At what pressure does the lattice parameter a of ReO3 (ReO3 type) reach 3.697 Å, within 0.004 Å? Calculations with rev-vdW-DF2 in VASP answer this. Calculations can be run at 0, 5, 10 and 20 GPa and at no other settings.

At 5 GPa, the first result is 3.761 Å. The last result was too high. The choice of the next setting follows from the fact that pressure usually shortens the lattice parameters. That setting is 10 GPa. It yields 3.738 Å. The last two points, joined by a straight line, meet the target at about 18.9 GPa. The closest setting on offer is 20 GPa. There the value is 3.698 Å. That is within the allowed distance from 3.697 Å. The search is complete.